Which of 8 crystals that contain gallium has a mean nearest-neighbour distance of 2.49 Å, within 0.02 Å? We calculated the mean nearest-neighbour distance one candidate at a time with PBEsol in VASP 6.6.1.

For each candidate the mean atomic mass was known beforehand, as the table shows.

| candidate | mean atomic mass (u) |
|---|---|
| YScGa2N4 (P3m1) | 41 |
| Sc3Ga3WO12 (R3) | 38 |
| AlGa2In2P5 (Imm2) | 55 |
| Al3Ga2BN6 (P31m) | 26 |
| Al2GaInTe2Se2 (C2) | 81 |
| Ga4SbAs3 (Pm) | 78 |
| Ga2Ni9Ge (P-3m1) | 62 |
| AlGa10InSb8As4 (P1) | 88 |

Earlier results for crystals that contain gallium show that those with a higher mean atomic mass mostly have a larger mean nearest-neighbour distance, which guides the choice among these candidates.

The first candidate is Al3Ga2BN6, whose mean nearest-neighbour distance comes out as 1.77 Å. As this falls short of the target, we moved to Ga4SbAs3, a crystal with a higher mean atomic mass (78 u), which gives 2.47 Å. The target, 2.49 Å, is thus matched within the tolerance, and the search ends with this crystal after two runs.